At which strain along [001] under uniaxial stress does the transverse strain of Ge5C3 (P-43m) reach −0.24 %, within 0.05 %? We answer this with PET-OMat-S calculations in UPET. Runs can be carried out at -2, -1, +1 and +2 % but not in between or beyond these settings.

The search begins at +2 %, with a result of −0.50 %. So far the value is too low. Since a crystal that is stretched in one direction usually shrinks across it, the next run moves to the side that this points to, with +1 %, and gives −0.25 %. With the result inside the tolerance around the target of −0.24 %, the search is complete.